The task is to find, among 11 crystals of space group P3m1, one whose volume per atom equals 24.4 Å³ within 0.6 Å³. Each candidate is calculated in turn with the unnamed plane-wave code at the HSE06 level. For each candidate, the mean atomic mass is available in advance, as shown below.

```json
[
  {"candidate": "GaAlAs2", "mean atomic mass (u)": 61.6},
  {"candidate": "TaNb3CN3", "mean atomic mass (u)": 64.2},
  {"candidate": "GaAlP2", "mean atomic mass (u)": 39.7},
  {"candidate": "AlBAs2", "mean atomic mass (u)": 46.9},
  {"candidate": "AlInAs2", "mean atomic mass (u)": 72.9},
  {"candidate": "AlInSbAs", "mean atomic mass (u)": 84.6},
  {"candidate": "TaMo3CN3", "mean atomic mass (u)": 65.4},
  {"candidate": "Si5Ge6Pb", "mean atomic mass (u)": 65.3},
  {"candidate": "Mg2ZnCdO4", "mean atomic mass (u)": 36.3},
  {"candidate": "Zn3HgS4", "mean atomic mass (u)": 65.6},
  {"candidate": "GaAlSb2", "mean atomic mass (u)": 85.1}
]
```

Earlier results for crystals of space group P3m1 show that a higher mean atomic mass mostly goes with a larger volume per atom. This is used to guide the choice of candidates.

The first candidate is TaMo3CN3, and its volume per atom comes out as 12.1 Å³.

Too low a value calls for a higher mean atomic mass, and AlInSbAs, with 84.6 u, is calculated next, yielding 28.8 Å³.

The value exceeds the target. Next, AlInAs2 is chosen for its lower mean atomic mass (72.9 u), and 25.6 Å³ is obtained.

By a straight line through the last two points, the target lies near a mean atomic mass of 68.5 u. Zn3HgS4, with 65.6 u, comes closest and gives 21.4 Å³.

On the basis of the results obtained and the rule by which the search was guided, the wanted crystal is expected to have a mean atomic mass between 65.6 u and 72.9 u. No untried candidate falls within this range, and the search is therefore closed without a match. The closest result, 25.6 Å³, was obtained for AlInAs2.